### Search among films that contain oxygen for a specified electron affinity

The aim is to find which of 14 films that contain oxygen has an electron affinity of 6.1 eV, to within 0.1 eV. The electron affinity is calculated for one candidate at a time with HSE06 in the unnamed plane-wave code. Note on method: the structures were relaxed with PBE ahead of, and independently of, the calculations reported here. The candidates and their band gap, as obtained in earlier calculations, are tabulated below.

| candidate | crystal structure | film | band gap (eV) |
|---|---|---|---|
| Mg2TiSnO6(0001) | – | 9 Å, Sn at the surface | 3.591 |
| NbAlO4(100) | C2/m | 5.8 Å | 5.184 |
| Mg2SnO4(100) | Pbam | 7.8 Å | 3.207 |
| SiO2(110) | C222_1 | 13.2 Å | 3.175 |
| SnO2(100) | P4_2/nmc | 7.2 Å | 1.625 |
| Sr2NiWO6(100) | I4/m | 11.2 Å | 2.878 |
| MgTiO3(0001) | – | 9 Å, Ti at the surface | 3.625 |
| Mg3Zn2O5(001) | Immm | 15.1 Å | 2.743 |
| MgO(110) | rock salt | 6.0 Å | 3.368 |
| TiZnO3(010) | Pna2_1 | 7.6 Å | 4.536 |
| ZnAlInO4(11-20) | R3m | 4.9 Å | 2.662 |
| Mg2TiSiO6(0001) | – | 9 Å, Si at the surface | 5.072 |
| PbSbClO2(100) | Cmcm | 11.4 Å | 2.749 |
| RbBiO2(001) | C2/c | 7.6 Å | 3.085 |

Previous results show a tendency, within films that contain oxygen, for a larger band gap to go with a smaller electron affinity. This informs the order in which candidates are examined. PbSbClO2(100) is taken first, and its electron affinity is 4.0 eV. The result lies below the target. The next choice, SnO2(100), has a smaller band gap of 1.625 eV and gives 6.1 eV. This meets the target of 6.1 eV to within tolerance, and the search among the crystals ends.